# Which of the crystals that contain manganese has the wanted maximum atomic spin moment

The task: among 11 crystals that contain manganese, find one with a maximum atomic spin moment of 3.78 μB, give or take 0.08 μB. Each candidate is calculated separately with LDA, using SIESTA 5.4.2.

The table below lists the volume per atom of each candidate, known from earlier calculations.

| candidate | volume per atom (Å³) |
|---|---|
| Mn2CoSb (F-43m) | 12.6 |
| MnPtSb (half-Heusler) | 19.0 |
| MnHgTeSe (P3m1) | 27.7 |
| MnPd (CsCl type) | 13.6 |
| MnZnCdS3 (Imm2) | 21.1 |
| MnFePdPt (Pmm2) | 13.2 |
| MnBe2Co (Heusler) | 8.7 |
| MnGeO3 (R-3) | 10.2 |
| MnNiAs2O6 (R3m) | 11.3 |
| Mn6NiIr (P4/mmm) | 10.6 |
| V2MnCrO7 (C2) | 11.3 |

Among crystals that contain manganese, a larger volume per atom has mostly gone with a larger maximum atomic spin moment in earlier results, which tells us where to look.

Starting with MnFePdPt, we get 3.29 μB. Being below the target, the result points to a larger volume per atom. For MnPd (volume per atom 13.6 Å³), the calculation gave 3.78 μB. This crystal fits the target, and the search is done.